The volume per atom of Cs2PdI6 (Fm-3m) is to be brought to 38.48 Å³, with a tolerance of 0.03 Å³, by varying the strain along [110] under uniaxial stress. All values are obtained from PBEsol calculations in the unnamed code. It is assumed that runs are possible at -2, -1, 0, +1 and +2 % and at no other settings.

A starting value of 38.74 Å³ is obtained at 0 %. It is known that stretching a crystal usually gives it more volume. With the current value too high, the setting is therefore moved to -1 %, and 38.71 Å³ is obtained. The change was in the right direction but too small. A run at -2 %, further along, yields 38.49 Å³. The required value, 38.48 Å³, is reproduced within the tolerance, and the search is concluded.